Among 16 crystals that contain tellurium, I looked for one with a mean nearest-neighbour distance of 2.95 Å (within 0.02 Å), calculating the candidates one after another with LDA in CP2K. Below are the candidates together with their mean atomic mass, which is known already.

| candidate | mean atomic mass (u) |
|---|---|
| Mg2Zn2CdTe5 (I-4m2) | 93.0 |
| Cs2Te (P6_3/mmc) | 131.1 |
| Ga2Te2Se (C2/m) | 94.7 |
| Ge2Sb4Te5S3 (Pm) | 97.6 |
| Sb2Te2Se (R3m) | 115.5 |
| Mg2TeS (P3m1) | 52.1 |
| Cu2HgSnTe4 (I-42m) | 119.6 |
| BiSbTeSe2 (P2/m) | 123.3 |
| ZnCdTe2 (Pmc2_1) | 108.2 |
| SnPb4Te2S3 (I4mm) | 129.9 |
| ScBiTeSe2 (R3m) | 107.9 |
| CuTe (Pmmn) | 95.6 |
| Mg4Te3Se (Pmm2) | 69.9 |
| BiSbTe3 (P2_1/m) | 142.7 |
| Cd4TeSe3 (P3m1) | 101.8 |
| ZrTe (WC type) | 109.4 |

In earlier results for crystals that contain tellurium, those with a higher mean atomic mass have mostly had a larger mean nearest-neighbour distance as well, and this guides the choice here.

1. ZnCdTe2 was calculated first and gives a mean nearest-neighbour distance of 2.65 Å.
2. The value falls short, so the next choice is Cs2Te, whose mean atomic mass of 131.1 u is higher. Its result is 3.71 Å.
3. From a straight line through the last two points, the target should lie at a mean atomic mass of around 114.7 u. Sb2Te2Se, at 115.5 u, is the closest of those left and gives 2.95 Å.

That matches the target of 2.95 Å, and the search ends after three runs.